For TiTaC2 (P2/m), which share of Ta replaced by Nb brings the lattice parameter c to 7.644 Å, within 0.001 Å? We calculate it with r2SCAN, using VASP. Only 0, 33.3, 66.7 and 100 % are possible settings for a run here.

We start at 0 % and get 7.631 Å. The first run used a setting at the end of the range. Its result was too low. Only settings on one side remain. The next run uses 66.7 %. It gives 7.640 Å. From the last two runs, a straight line gives about 96 %. Closest available is 100 %, which gives 7.644 Å. The result matches 7.644 Å within the tolerance, which ends the search after three runs.

All the runs so far appear below, from first to last.

| share replaced (%) | c (Å) |
|---|---|
| 0 | 7.631 |
| 66.7 | 7.640 |
| 100 | 7.644 |